**Adjusting the pressure until CsLiPb2Cl6 (P4/mmm) has the wanted density**

For CsLiPb2Cl6 (P4/mmm), I look for the pressure at which the density comes to 4.061 g/cm³, within 0.040 g/cm³, using PET-OMat-S in UPET. I can run the calculations at 0, 1.5, 3, 4.5 and 6 GPa and at no other settings.

I start at 0 GPa and get 3.458 g/cm³.

So far the value comes out too low. I choose 1.5 GPa next because pressure raises the density, and it gives 3.687 g/cm³.

From the last two runs, a linear estimate gives about 3.9 GPa. The nearest available setting is 4.5 GPa, and there I get 4.077 g/cm³.

This meets the target 4.061 g/cm³ within the tolerance, so no further runs are needed.